The search described below seeks the share of Th replaced by Sc at which ThAs (rock salt) has a density of 7.2 g/cm³, within 0.2 g/cm³, with every run done with r2SCAN in VASP. Runs are available at 0, 25, 50, 75 and 100 % and at no other settings, which means the setting in question can only be one of these.

The first run, at 75 %, gives 6.0 g/cm³. Being too low, this value calls for a second run to settle the direction, made at 50 % and giving 7.2 g/cm³. Since the value is within the tolerance, the search ends at this run, having used two runs in total.